Searching crystals of space group P3m1 for a chosen minimum optical phonon frequency

This example shows how to search 9 crystals of space group P3m1 for a minimum optical phonon frequency of 17.48 cm⁻¹, to within 2.00 cm⁻¹, by calculating the minimum optical phonon frequency of one candidate at a time with r2SCAN in the unnamed code. From earlier calculations we already know the mean nearest-neighbour distance of each candidate:

```
candidate	mean nearest-neighbour distance (Å)
Hg4TeSe2S	2.6592
Cd4TeSe2S	2.6404
HgPbTeSe	2.8088
AlGaBiAs	2.5576
AlCuIr2	2.5853
CdHg2Te2Se	2.7602
ZrAl2W3C2	2.3012
In6SbP5	2.5814
Zn4TeSe2S	2.4362
```

A helpful pattern from earlier results on crystals of space group P3m1 is that a larger mean nearest-neighbour distance usually comes with a lower minimum optical phonon frequency. We follow it when choosing.

We start with HgPbTeSe, whose minimum optical phonon frequency comes out as 11.73 cm⁻¹. The result is below the target, so the next candidate should have a smaller mean nearest-neighbour distance. We choose CdHg2Te2Se, with 2.7602 Å, and get 18.78 cm⁻¹. That is close enough to the target of 17.48 cm⁻¹, so the search ends with this crystal.